Here I looked for the biaxial strain in the (010) plane that gives Al2Ga4SbP5 (Cm) an in-plane stress of 2.583 GPa, allowing a deviation of 0.300 GPa. All runs used PBEsol in VASP. Keep in mind that we can only run the calculations at -1.6, -0.8, +0.8 and +1.6 %, so the answer has to be one of those settings.

Starting at +0.8 %, the value is 1.307 GPa.
The current result is too low, and more stretching needs more tensile stress. Putting those two together, the next setting to try was +1.6 %. It gave 2.570 GPa.
That is within the tolerance, so the search stops here.